Here it is shown how the biaxial strain in the (001) plane can be found at which the mean nearest-neighbour distance of Cu3AgAs4S4 (Pm) equals 2.303 Å to within 0.001 Å. Each run is a calculation with PET-OMat-S in UPET 0.3.1. Runs are restricted to a fixed set of settings, namely -3, -2, -1 and 0 %.

First, the calculation is run at -3 %, giving 2.291 Å. The result obtained so far is too low. This can be corrected by using the fact that stretching a crystal usually moves its atoms apart. On that basis -1 % is chosen, giving 2.302 Å. The required accuracy has been reached, and the search is finished with two runs.